Goal: among 14 films with (11-20) faces, find one with an ionisation energy of 4.544 eV, within 0.090 eV. Ionisation energy is calculated one candidate at a time with PBEsol in VASP. Earlier calculations supply band gap for all candidates, listed below.

```
candidate            crystal structure                    film  band gap (eV)
Al2B3SbN6(11-20)                     –  9 Å, Sb at the surface           3.04
CaAgAs(11-20)                 P6_3/mmc                   8.8 Å           0.23
Si3Ge(11-20)                       R3m        11.6 Å, H-capped           0.82
GaBN2(11-20)                       R3m                   7.2 Å           1.77
AlGaSbAs(11-20)                    R3m                   8.4 Å           0.78
RbAsF6(11-20)                      R-3                  11.4 Å           5.19
Al2GaIn2P5(11-20)                  R3m                   4.0 Å           1.92
GaAlN2(11-20)                     P3m1                   9.4 Å           2.31
KIO3(11-20)                        R3m                  12.3 Å           2.75
SnPbTeSe(11-20)                    R3m                   4.4 Å           1.06
Al4Ga2Bi3Sb3(11-20)                  –  9 Å, Bi at the surface           0.45
Li2TaSbO6(11-20)                   R-3                   5.2 Å           2.59
GeSnPbC(11-20)                     R3m                   4.1 Å           0.54
Cd2Si2AsP3(11-20)                    –  8 Å, As at the surface           0.48
```

Earlier results on films with (11-20) faces show a trend: where band gap is larger, ionisation energy is mostly higher. Candidates are chosen with this in mind.

1. Run 1, Al2GaIn2P5(11-20): 5.695 eV.
2. Result too high. Next candidate AlGaSbAs(11-20), band gap 0.78 eV, smaller than before. Result 4.914 eV.
3. Line through the last two results: band gap ≈ 0.24 eV. Nearest candidate left is CaAgAs(11-20) at 0.23 eV. It gives 3.989 eV.
4. The last two points, joined by a straight line, reach the target at band gap ≈ 0.56 eV. Next GeSnPbC(11-20) (0.54 eV): 4.565 eV.

This crystal meets the target within tolerance. The search stops here.